Goal: a heat capacity at 300 K of 18.13 J/(K·mol of atoms) ± 0.20 J/(K·mol of atoms) among 11 crystals of three elements. Candidates are calculated one by one (PBEsol, VASP 6.6.1).

The table gives the known mean atomic mass for every candidate.

\begin{tabular}{lr}
\hline
candidate & mean atomic mass (u) \\
\hline
MgHgSe2 (P3m1) & 96 \\
Hg4SeS3 (P-43m) & 122 \\
GaB2Sb3 (P3m1) & 76 \\
YOs2Si2 (I4/mmm) & 105 \\
YGaN2 (P3m1) & 47 \\
Al2PN (P3m1) & 25 \\
ScAl3N4 (Pm-3m) & 23 \\
Li2ZnGe (F-43m) & 38 \\
Tl2CdTe4 (I-4) & 147 \\
MgBeSe2 (P3m1) & 48 \\
CuAgI2 (P-4m2) & 106 \\
\hline
\end{tabular}

Among crystals of three elements, a higher mean atomic mass has mostly gone with a higher heat capacity at 300 K in earlier results, and the choice follows this. The first candidate is MgHgSe2, with a heat capacity at 300 K of 23.69 J/(K·mol of atoms). Above the target, so a lower mean atomic mass is needed: ScAl3N4, at 23 u, gives 18.02 J/(K·mol of atoms). This matches 18.13 J/(K·mol of atoms) within the tolerance, so this crystal is the one looked for.